The task is to find, among 9 films that contain gallium, a crystal whose work function is 4.707 eV. A deviation of 0.020 eV is allowed. The calculations use PBE in VASP, one crystal after another. Each candidate's mean nearest-neighbour distance is known from earlier calculations and is shown in the table.

```
candidate       crystal structure                     film  mean nearest-neighbour distance (Å)
GaIn2Sb2P(010)               Imm2                   13.3 Å                                 2.61
GaAlP2(0001)                    –  13 Å, Al at the surface                                 2.35
GaAlN2(11-20)                R-3m                    5.9 Å                                 1.93
GaInN2(11-20)                R-3m                    6.3 Å                                 2.03
AlGa2As2N(100)              I-4m2                    5.7 Å                                 2.22
GaAu(100)                    Pnma                    9.3 Å                                 2.63
Ti2AlGa(110)               P4/mmm                    8.0 Å                                 2.77
Al3Ga2Co5(110)                  –  10 Å, Ga at the surface                                 2.44
BeAlGaNi3(010)                  –  12 Å, Ga at the surface                                 2.36
```

To choose, we look at earlier results for films that contain gallium. There, a smaller work function mostly goes with a larger mean nearest-neighbour distance.

The search begins with GaAlP2(0001), which gives 4.374 eV.

The result lies below the target. So we turn to GaInN2(11-20), which has a smaller mean nearest-neighbour distance of 2.03 Å. Its value is 4.662 eV.

By a linear estimate, the target needs a mean nearest-neighbour distance of about 1.98 Å. The nearest crystal left is GaAlN2(11-20), with 1.93 Å. Its value is 4.716 eV.

This crystal is the one we were looking for.